This section identifies which of 9 crystals of the CsCl type that contain palladium has an elastic constant C12 of 121.2 GPa, within 2.0 GPa. The elastic constant C12 is calculated for one candidate at a time with PET-OMat-S in UPET. Values of mean nearest-neighbour distance for the candidates, obtained in earlier calculations, are collected in the table below.

<table>
<tr><th>candidate</th><th>mean nearest-neighbour distance (Å)</th></tr>
<tr><td>MgPd</td><td>2.76</td></tr>
<tr><td>FePd</td><td>2.64</td></tr>
<tr><td>CuPd</td><td>2.61</td></tr>
<tr><td>BePd</td><td>2.45</td></tr>
<tr><td>MnPd</td><td>2.70</td></tr>
<tr><td>AlPd</td><td>2.66</td></tr>
<tr><td>CaPd</td><td>3.07</td></tr>
<tr><td>HfPd</td><td>2.88</td></tr>
<tr><td>PdSi</td><td>2.65</td></tr>
</table>

Earlier results for crystals of the CsCl type that contain palladium show that those with a larger mean nearest-neighbour distance mostly have a lower elastic constant C12. This trend guides the choice of candidates.

The initial calculation, for MgPd, yields 98.3 GPa.

The value lies below the target. The search therefore moves to PdSi, with a smaller mean nearest-neighbour distance of 2.65 Å, and obtains 156.1 GPa.

Joining the two latest results by a straight line gives a mean nearest-neighbour distance of roughly 2.72 Å for the target. Among those left, MnPd (2.70 Å) is nearest, and its result is 122.0 GPa.

This crystal thus meets the target of 121.2 GPa within the tolerance and ends the search after three runs.